# Finding the strain along [100] under uniaxial stress that gives ZrSi2O6 (C2) a chosen band gap

The strain along [100] under uniaxial stress is adjusted until the band gap of ZrSi2O6 (C2) lies within 0.005 eV of 5.082 eV. Each run uses PBE as implemented in VASP. Only the settings -2, -1, 0, +1 and +2 % are accessible in the calculations.

The search begins at 0 %, which gives 5.158 eV. The value exceeds the target. A second setting, -2 %, is tried to see how the result responds. It gives 5.187 eV. The change led away from the target. Reversing direction, the next run is at +1 %. It gives 5.126 eV. A linear estimate from the last two results points to about +3.2 %. The run at +2 %, the closest available setting, gives 5.081 eV. This value is within the tolerance. The search ends after four runs.